Among 12 crystals that contain lead, which one has a minimum direct gap of 3.87 eV to within 0.08 eV? We calculate the minimum direct gap with PBEsol in Quantum ESPRESSO 7.5, taking one candidate at a time.

We begin from the mean nearest-neighbour distance of the candidates, taken from earlier calculations and given in the table that follows.

```
candidate,structure,mean nearest-neighbour distance (Å)
ZrPb2O4,I4/mmm,2.1537
ZrTi2Pb3O9,Pm,2.0194
ZrPb3O5,I4/mcm,2.1994
MgZr2PbO6,P4/mmm,2.2065
SrZrHfPbO6,F-43m,2.2268
SnPbSeS,R3m,2.9232
CdPbSe2,Cm,2.8722
HfSi3PbO9,P-6c2,1.7315
BaTi2PbO6,P4/mmm,2.1302
PbSe,rock salt,3.0488
Sr2TiPbO6,P4mm,2.0893
LaTiAlPbO6,P4_2/mmc,2.0755
```

Earlier results for crystals that contain lead show that those with a larger mean nearest-neighbour distance mostly have a smaller minimum direct gap. We use this to guide the choice among the candidates.

For ZrPb3O5, the first candidate, the calculation yields 1.63 eV. We are below the target, so a crystal with a smaller mean nearest-neighbour distance comes next. For HfSi3PbO9, with 1.7315 Å, the value is 3.89 eV. This crystal therefore meets the target of 3.87 eV within the tolerance, and the search ends after two runs.